Search among 12 crystals of space group P6_3/mmc for a density of 18.306 g/cm³ within 0.600 g/cm³, calculating one candidate at a time with PBEsol in VASP 6.6.1.

The candidates, with mean atomic mass as already known:

| candidate | mean atomic mass (u) |
|---|---|
| SrSnTe3 | 117.83 |
| Au2Pt | 196.34 |
| NbSnS2 | 68.93 |
| Ca2Ge | 50.93 |
| LuOs2 | 185.14 |
| SrAuAs | 119.84 |
| GaCuS2 | 49.35 |
| Cu3P | 55.40 |
| Mg3Pt2 | 92.62 |
| InAuPd | 139.40 |
| Zr2InN | 77.82 |
| MgSe2 | 60.75 |

The choice is guided by earlier results for crystals of space group P6_3/mmc: where the mean atomic mass is higher, the density is mostly higher.

Beginning with GaCuS2, the result is 4.323 g/cm³. The result is too low, so LuOs2 follows, its mean atomic mass higher at 185.14 u. Result 18.054 g/cm³. This is the crystal sought, found after two runs.